### Selection among crystals that contain copper by formation energy

Among 14 crystals that contain copper we look for a crystal whose formation energy is 0.34 eV/atom to within 0.08 eV/atom. Each candidate is calculated separately with LDA, using Quantum ESPRESSO.

The mean atomic mass of each candidate is already known and listed below.

```
candidate     structure  mean atomic mass (u)
CuSi          CsCl type                 45.82
BaSrCuBrO2          R3m                 66.73
Li2CuSb        P6_3/mmc                 49.80
CuAgIrRu           P3m1                116.18
CuAuSn2            Imm2                124.48
Al5Ni2Cu2Pt        P3m1                 57.45
Mg2Cu2AsP         P-6m2                 46.93
Mg3Cu5O8             Pm                 32.41
Mn6ZnCuN2        P4/mmm                 48.66
Al7CoCu4Ir4        Cmm2                 79.43
AlInCu2O4          C2/m                 41.61
CuAuSb2            Cmmm                126.01
Ni3CuPt2           P2/m                104.96
Cr2Cu6BrClO8       P4mm                 40.48
```

Among crystals that contain copper, earlier results show a common trend: the higher the mean atomic mass, the higher the formation energy, in most cases. This trend directs the search.

1. The search begins with Cr2Cu6BrClO8, and the result is -1.15 eV/atom.
2. The last value is too low. Choosing a higher mean atomic mass leads to Ni3CuPt2, with a mean atomic mass of 104.96 u, which gives -0.05 eV/atom.
3. The value is too low. Moving to a higher mean atomic mass, we calculate CuAuSn2, whose mean atomic mass is 124.48 u, and obtain -0.14 eV/atom.
4. The rule of thumb fails for CuAuSn2, whose result moved away from the target. The mean atomic mass is a guide, not a complete description, and further candidates are needed. Since the value falls short of the target, we turn to a crystal with a higher mean atomic mass, CuAuSb2 (126.01 u). Its result is 0.34 eV/atom.

Since this value is within the tolerance of the target, the crystal is the one sought, found after four runs.